### Screening crystals that contain yttrium by mean nearest-neighbour distance

The question is which of 15 crystals that contain yttrium has a mean nearest-neighbour distance of 1.845 Å, within 0.040 Å. We calculate the mean nearest-neighbour distance one candidate at a time, with PBEsol in the unnamed plane-wave code. Each candidate's mean atomic mass is known in advance. Here they are.

```
candidate,structure,mean atomic mass (u)
LuYO3,Cm,62.37
YScAl2O6,P2_1/c,28.38
YP5,P2_1/m,40.63
YCo2Ge2,I4/mmm,70.41
YFeBC,P4mm,41.89
YNiBC,P4/nmm,42.61
Y3Zn2Ag,P4/mmm,84.22
Y6AlGaN8,C2/m,46.39
YNi2P2,I4/mmm,53.65
Y3Sc2GaN6,C2/m,42.53
Y3AlO,Pm-3m,61.94
Y3GaO,Pm-3m,70.49
YGaIn2O6,P-6m2,48.43
Y2Sc2GaIn2N7,Imm2,47.51
Y2Si,R-3m,68.63
```

We are guided by earlier results for crystals that contain yttrium, in which those with a higher mean atomic mass mostly show a larger mean nearest-neighbour distance.

1. We start with Y6AlGaN8, which gives 2.315 Å.
2. That is too high, so we turn to a crystal with a lower mean atomic mass: YScAl2O6, whose mean atomic mass is 28.38 u. It gives 1.843 Å.

With this crystal the target of 1.845 Å is met, and the search ends after two runs.